The question here is which pressure gives Ba2ZrSnO6 (Fm-3m) a volume per atom of 14.055 Å³, within 0.020 Å³. It is answered by a series of AM05 calculations in Quantum ESPRESSO 7.5. Calculations are available only at the settings 0, 1.5, 3 and 4.5 GPa.

The initial run is made at 1.5 GPa and gives 14.196 Å³. The value so far is too high. Since pressure lowers the volume per atom, the next run used 4.5 GPa, which gave 13.944 Å³. A straight line fitted to the previous two runs crosses the target at about 3.2 GPa. The next calculation uses the closest available setting, 3 GPa, and yields 14.067 Å³. With 14.067 Å³ at 3 GPa, the target of 14.055 Å³ is reached, and the search is complete after three runs.